Finding a crystal with a set effective electron mass among crystals of space group P4/mmm

The question for this entry: which of 14 crystals of space group P4/mmm has an effective electron mass of 0.423 mₑ, within 0.020 mₑ? We calculate the effective electron mass with PBEsol in VASP, one candidate at a time. Before starting, it helps to have the band gap of each candidate at hand. These values come from earlier calculations:

| candidate | band gap (eV) |
|---|---|
| CsKH2 | 1.8 |
| SrSc2HfO6 | 1.6 |
| Sr2CaTi3O9 | 1.8 |
| CsLaSi2O6 | 1.5 |
| NaLaTiSnO6 | 1.9 |
| BaCaSn4Pb2O12 | 1.3 |
| Cs2NaBiF6 | 3.2 |
| CsNb2BiO7 | 1.6 |
| LuMgNO | 0.7 |
| KLaSn2O6 | 1.5 |
| YTaGe2O6 | 0.6 |
| CaZnGe2O6 | 1.0 |
| CsKF2 | 5.0 |
| Ba3Hf2SnO9 | 2.7 |

For crystals of space group P4/mmm, earlier results show an effective electron mass that is mostly larger where the band gap is larger. We let this guide which candidate to try.

For CsKF2, the first candidate, the effective electron mass is 0.473 mₑ.

Too high. The next candidate is Cs2NaBiF6, with a smaller band gap of 3.2 eV, and it gives 0.524 mₑ.

With Cs2NaBiF6 we went further from the target instead of closer. The band gap clearly does not decide everything, but we continue. To bring the value down we choose a smaller band gap: NaLaTiSnO6 has 1.9 eV and gives 0.679 mₑ.

This goes against our rule of thumb: NaLaTiSnO6 took us away from the target. So the band gap is only a rough guide, and the search goes on. To bring the value down we choose a smaller band gap: YTaGe2O6 has 0.6 eV and gives 0.241 mₑ.

The linear estimate says a band gap of about 1.1 eV. We pick CaZnGe2O6, whose band gap of 1.0 eV is the closest available, and obtain 0.432 mₑ.

This is close enough to the target of 0.423 mₑ, and the search ends with this crystal after five runs.